The task is to find, among 13 crystals of four elements, a crystal with a maximum zone-centre phonon frequency without LO shift of 512 cm⁻¹, within 30 cm⁻¹. Each candidate is calculated in turn with SevenNet-l3i5 in SevenNet 0.13.0. Earlier calculations give the mean nearest-neighbour distance of each candidate, listed below.

\begin{tabular}{lrr}
\hline
candidate & structure & mean nearest-neighbour distance (Å) \\
\hline
LuTiSi2O7 & C2/c & 1.726 \\
AlGaIn2O6 & R3 & 1.981 \\
Sr3HfSnO7 & I4mm & 2.191 \\
LaTaSi2O8 & I-4m2 & 1.752 \\
AlFe3Ni3Sb & Amm2 & 2.505 \\
Y4AlGaN6 & Cm & 2.077 \\
LaMg2NbO6 & Fm-3m & 2.231 \\
K3Ta2NbO9 & P-3m1 & 2.183 \\
Na2MnZnO4 & P-6m2 & 2.014 \\
SnPbSO2 & I4mm & 2.345 \\
TaAlN2O & C2/m & 1.919 \\
Sr6SiGeO2 & Imm2 & 2.691 \\
CoNiRuGe6 & P3m1 & 2.449 \\
\hline
\end{tabular}

Among crystals of four elements, a larger mean nearest-neighbour distance has mostly gone with a lower maximum zone-centre phonon frequency without LO shift in earlier results, which helps us decide what to try.

1. The first candidate is TaAlN2O, with a maximum zone-centre phonon frequency without LO shift of 795 cm⁻¹.
2. Too high. We move to Sr3HfSnO7, whose mean nearest-neighbour distance is larger at 2.191 Å, and get 691 cm⁻¹.
3. A linear estimate from the last two results points to a mean nearest-neighbour distance near 2.659 Å. Among those left, Sr6SiGeO2 is closest with 2.691 Å, and its result is 272 cm⁻¹.
4. The last two results, joined by a straight line, call for a mean nearest-neighbour distance of about 2.405 Å. We take CoNiRuGe6, the nearest remaining match at 2.449 Å, and get 256 cm⁻¹.
5. The result for CoNiRuGe6 moved away from the target, against the rule of thumb, so the mean nearest-neighbour distance is not all that counts. The search goes on. Since the result is below the target, we pick a crystal with a smaller mean nearest-neighbour distance, namely LaMg2NbO6 (2.231 Å). It gives 821 cm⁻¹.
6. A straight line through the last two results puts the target at a mean nearest-neighbour distance of about 2.350 Å. Of the crystals left, SnPbSO2 comes nearest, at 2.345 Å, and gives 498 cm⁻¹.

That meets the target of 512 cm⁻¹, and this crystal is the one we were after.